The question addressed here is which biaxial strain in the (001) plane yields a mean nearest-neighbour distance of 2.2218 Å for BaSn2PbO6 (I-42m), within 0.0020 Å. It is answered by PBE calculations in VASP. Only the settings -3, -1.5, 0, +1.5 and +3 % could be sampled in the runs.

At +3 %, a value of 2.2356 Å is obtained. The last value was found to be too high. This points to the side of +1.5 %, because stretching a crystal usually moves its atoms apart, and a value of 2.2291 Å was obtained with that setting. The straight line through the two latest values crosses the target at roughly −0.2 %. Accordingly, 0 % is chosen as the nearest available setting, and 2.2226 Å is obtained. This is within the tolerance of the target, 2.2218 Å, and the search was ended after three runs.

A complete list of the runs, arranged in the sequence in which they were carried out, is given in the table below.

| strain (%) | mean nearest-neighbour distance (Å) |
|---|---|
| 3 | 2.2356 |
| 1.5 | 2.2291 |
| 0 | 2.2226 |